Target: a band gap of 0.922 eV, within 0.070 eV. Candidates: 11 crystals that contain sulfur. Method: PBEsol in GPAW 26.7.0, one crystal per run. The formation energies of the candidates, known from earlier calculations, are as follows:

| candidate | structure | formation energy (eV/atom) |
|---|---|---|
| LiY3Se2S3 | P-62m | -1.4789 |
| LuNbS4 | I4_1/a | -1.2114 |
| Cd4SiS6 | Cc | -0.6590 |
| AlGa3Te2Se2S2 | P1 | -0.5903 |
| Zn6Te3SeS2 | P-4m2 | -0.5384 |
| Mg3Zn6Cd3Se11S | P31m | -0.7633 |
| MnIn2AgS4 | I-42m | -0.4016 |
| PbSnS2 | Imma | -0.5065 |
| In2TeS | P4/mmm | -0.3097 |
| Ge2SeS | P4/mmm | -0.2589 |
| Na2Cd3S4 | P-43m | -0.7178 |

For crystals that contain sulfur, previous results indicate that the band gap mostly falls as the formation energy rises: a higher formation energy tends to mean a smaller band gap. The choice of candidate follows this trend. The calculation for In2TeS, our first candidate, returns 0.000 eV. Too low. We move to a crystal with a lower formation energy, namely Mg3Zn6Cd3Se11S (-0.7633 eV/atom), which gives 0.903 eV. That meets the requirement, and this crystal is the one the search was after. The search took two runs.